This search aimed to find the pressure that brings the electronic permittivity of Al3InN4 (Pm-3m) to 5.826, within 0.008. All runs used PBE in Quantum ESPRESSO. Before these calculations, all structures had already been relaxed with LDA. Runs were only possible at 0, 3, 6 and 9 GPa.

We started at 9 GPa, which gave 5.777.

After the first run at the end of the range gave too low a value, the only settings left were on one side of it. We ran 6 GPa next. The result was 5.828.

With that, the target was met and the search was closed.